We sought the thickness of a film with (010) faces at which the density of states near the Fermi level of Ni2SiGe (P2_1/m) reaches 0.422 states/eV per atom, within 0.009 states/eV per atom, using r2SCAN calculations in VASP. Prior to these calculations, the geometries were optimised with PBEsol. Runs are available at 3.4, 5.1, 6.8 and 8.5 Å and at no other settings.

At 6.8 Å, the calculated value is 0.399 states/eV per atom. The result is under the target. A second calculation at 3.4 Å, performed to find out which direction to follow, gives 0.568 states/eV per atom. Since the target is bracketed by the runs at 3.4 Å and 6.8 Å, the next calculation was made at 5.1 Å, within this interval, and yields 0.425 states/eV per atom. This lies within the tolerance, and the search ends here.